# Which biaxial strain in the (001) plane brings HfO2 (P2_1/c) to the wanted volume per atom?

We look for the biaxial strain in the (001) plane at which the volume per atom of HfO2 (P2_1/c) reaches 11.297 Å³, within 0.030 Å³, and answer this with PBEsol calculations in VASP. We restrict the search to -2.4, -1.2, 0, +1.2 and +2.4 %, since the setup allows runs at these settings only.

At -1.2 %, the first calculation yields 11.143 Å³.

The result so far is too low. Since stretching a crystal usually gives it more volume, the search moves to 0 %, which gives 11.284 Å³. This lies within the tolerance, and the search closes after two runs.